rev-vdW-DF2 calculations in VASP, one candidate at a time, are used to find which of 10 crystals of the NiAs type has a density of states near the Fermi level of 0.43 states/eV per atom to within 0.01 states/eV per atom. Structures were relaxed beforehand with PBEsol.

Each candidate's mean atomic mass is known in advance, as follows:

| candidate | mean atomic mass (u) |
|---|---|
| MoP | 63.5 |
| MoC | 54.0 |
| InGe | 93.7 |
| MoN | 55.0 |
| TiSe | 63.4 |
| ZrN | 52.6 |
| MoAs | 85.4 |
| TaGe | 126.8 |
| SiGe | 50.4 |
| NbN | 53.5 |

In earlier results for crystals of the NiAs type, mean atomic mass and density of states near the Fermi level mostly rise together: a higher mean atomic mass goes with a higher density of states near the Fermi level. The next candidate is chosen on that basis.

1. MoAs is calculated first and gives 0.51 states/eV per atom.
2. The result is too high. Moving to a lower mean atomic mass, MoP at 63.5 u gives 0.43 states/eV per atom.

The search ends with MoP at 0.43 states/eV per atom. Target 0.43 states/eV per atom, two runs in total.